Finding a crystal with a given effective electron mass among crystals of four elements

Which of 16 crystals of four elements has an effective electron mass of 2.022 mₑ, within 0.040 mₑ? We calculated the effective electron mass one candidate at a time with vdW-DF-C09 in SIESTA.

For each candidate the band gap is already known from earlier calculations:

```
candidate,structure,band gap (eV)
SiGeSn2O8,C2/m,0.89
SiGePb2O8,C2/m,0.34
Zn2CdSnO4,Pm,1.27
Y2GaInO6,P-3m1,1.09
ScAlIn2O6,R3,2.48
Na2TaNbO6,R3,2.54
MgAlGaO4,R3m,2.81
Al3AsPN,Imm2,0.47
Sr2TiSnO6,Fm-3m,3.10
Y2ScAlO6,R-3,4.38
Mg2HfTiO6,P4/mmm,0.90
La2ScAlO6,R-3,4.30
Mg3ZnGe2O8,R-3m,2.13
ScAlBi2O6,R3,1.71
Ga2Cu2SeS3,C2,0.75
MgZnCd2Te4,Cm,1.15
```

Earlier results for crystals of four elements show that those with a larger band gap mostly have a larger effective electron mass, which guides the choice among these candidates.

The first candidate is SiGePb2O8, whose effective electron mass comes out as 0.545 mₑ. As this falls short of the target, we moved to La2ScAlO6, a crystal with a larger band gap (4.30 eV), which gives 2.027 mₑ. This lies within the tolerance around the target of 2.022 mₑ, so this crystal is the one sought, found after two runs.